To find which of 11 crystals that contain gallium reaches an effective electron mass of 0.46 mₑ within 0.01 mₑ, the effective electron mass is calculated for one candidate after another with PBEsol in VASP 6.6.1. The table lists the band gap of every candidate, taken from earlier calculations.

```
candidate    structure  band gap (eV)
YGaInN3             Cm           1.68
Sr2GaSbO6       P4/mbm           0.82
NaGaS2           I-42d           2.61
Y2ScAl2GaN6         C2           0.99
Zn2Ga2O5      P6_3/mmc           1.11
AlGa7P8          P-4m2           1.40
AlGa2In5P8          Pm           0.86
ScGaIn2O6        P-6m2           1.83
Al2GaP2N         I-4m2           0.35
NaLi3Ga4S8         P-4           2.92
GaBN2            P-4m2           3.01
```

Trend from earlier results, limited to crystals that contain gallium: larger band gap, mostly larger effective electron mass. Candidates are picked accordingly. First calculated: NaGaS2, at 0.27 mₑ. The value is below the target, so GaBN2 comes next. Its band gap, 3.01 eV, is larger, and its result is 0.46 mₑ. It matches the target of 0.46 mₑ. Search complete after two runs.